## Finding the pressure that gives Ge2Pb5C3 (P3m1) a target volume per atom

We search for the pressure that brings the volume per atom of Ge2Pb5C3 (P3m1) to 22.279 Å³ within 0.080 Å³, using rev-vdW-DF2 in VASP 6.6.1. Runs are available at 0, 1.5, 3 and 4.5 GPa and at no other setting.

A first calculation at 4.5 GPa gives 21.769 Å³. With the value too low, the study turns to the side that the physics favours, because pressure lowers the volume per atom. It runs 1.5 GPa and obtains 22.779 Å³. Drawing a straight line through the last two results places the target near 3.0 GPa. We take 3 GPa, the nearest setting we can use, and obtain 22.238 Å³. With this the search reaches 22.279 Å³ within the tolerance and stops.